Finding the biaxial strain in the (0001) plane that gives LiGa4Fe6 (R-3m) a chosen maximum atomic spin moment

The aim is to find the biaxial strain in the (0001) plane at which LiGa4Fe6 (R-3m) has a maximum atomic spin moment of 1.93 μB, within 0.01 μB. The runs were made with PW91 in FLEUR. All structures used here had first been relaxed with PBEsol. For this question the available settings are -4.5, -3, -1.5 and 0 %. No other values can be computed.

Starting at 0 %, the calculation gives 2.00 μB.

The search began at the edge of the available settings, where the result came out too high. This leaves one direction open, and the run with -3 % gives 1.93 μB. The target, 1.93 μB, is reached within the tolerance, so the search ends.